## Determination of the share of Ti replaced by In that gives Ti (hcp) a prescribed lattice parameter c

This entry determines the share of Ti replaced by In at which Ti (hcp) attains a lattice parameter c of 4.850 Å, within a tolerance of 0.030 Å. The calculations use PBEsol and were run in VASP. The available settings are restricted to 0, 25, 50, 75 and 100 %, and no intermediate values can be computed.

The search begins at 25 %, where the value obtained is 4.766 Å. The value falls short of the target. One run alone does not indicate the direction of change, so a further run follows at 75 %, giving 5.010 Å. On a linear estimate from the preceding two runs, the target should be met near 42 %. The next run is at 50 %, the nearest setting available, and gives 4.851 Å. The deviation from the target is within the tolerance, and the search ends here.

The table below records each run in the sequence in which it was performed.

```json
[
  {"share replaced (%)": 25, "c (Å)": 4.766},
  {"share replaced (%)": 75, "c (Å)": 5.010},
  {"share replaced (%)": 50, "c (Å)": 4.851}
]
```